# Finding the biaxial strain in its plane that gives WTeSe (single layer) a chosen ionisation energy

We want to know the biaxial strain in its plane at which WTeSe (single layer) has an ionisation energy of 5.08 eV, to within 0.01 eV. The runs below were done with r2SCAN+rVV10 in VASP 6.6.1. All crystal structures were first relaxed with PBEsol, and the calculations were then done on those structures. Calculations are available only at the following settings: -2.4, -1.2, 0, +1.2 and +2.4 %.

A first calculation at -1.2 % yields 4.95 eV. That is too low, and one run alone does not show which way to go, so a second run is made at 0 %. It gives 4.98 eV. We are closer but not yet there, so the next run goes further, to +1.2 %, and gives 5.03 eV. A linear estimate from the last two runs puts the target near +2.4 %. We use the closest available setting, +2.4 %, and get 5.08 eV. This is within the tolerance, so the search stops here.